Here's a search through 15 crystals that contain barium for a shear modulus of 12 GPa (tolerance 3 GPa). Each shear modulus is an r2SCAN calculation in VASP, done one candidate at a time. These are the formation energy values from earlier calculations, one per candidate:

| candidate | structure | formation energy (eV/atom) |
|---|---|---|
| BaAgBi | P6_3/mmc | -0.795 |
| Ba2Ag2BiSb | P-6m2 | -0.856 |
| Ba2Si | antifluorite | -0.384 |
| BaZr2PbO6 | P4/mmm | -3.181 |
| BaCaZr2O6 | P4/mmm | -3.554 |
| BaAlSi | P-6m2 | -0.470 |
| BaAlSn | P-6m2 | -0.565 |
| BaAlGa | P-6m2 | -0.440 |
| BaAlPb | P-6m2 | -0.461 |
| Ba2NiWO6 | Fm-3m | -2.651 |
| BaTiO3 | cubic perovskite | -3.451 |
| Ba2HfTiO6 | P4mm | -3.602 |
| BaAlGe | P-6m2 | -0.574 |
| Ba2ZrTiO6 | Fm-3m | -3.555 |
| Ba2InOsO6 | Fm-3m | -2.236 |

Looking at earlier results for crystals that contain barium, those with a higher formation energy tend to have a lower shear modulus. I used that to pick candidates.

First up: BaAlGa, with a shear modulus of 28 GPa.

That's too high, so next is a crystal with a higher formation energy: Ba2Si, at -0.384 eV/atom. It gives 12 GPa.

It's within the tolerance, so this is the one. Total: two runs.